Finding the strain along [001] under uniaxial stress that gives SiPb2C (Pmm2) the volume per atom we want

The question was at which strain along [001] under uniaxial stress the volume per atom of SiPb2C (Pmm2) reaches 23.332 Å³, within 0.020 Å³. I answered it with rev-vdW-DF2 calculations in VASP 6.6.1. The setup allows runs at -3.6, -2.4, -1.2 and 0 %, but not at any other setting.

At 0 %, the first result was 23.454 Å³.

With the current value too high, and given that stretching a crystal usually gives it more volume, the sensible next step was -1.2 %. It produced 23.338 Å³. With that, the target of 23.332 Å³ is met within the tolerance, and the search is done.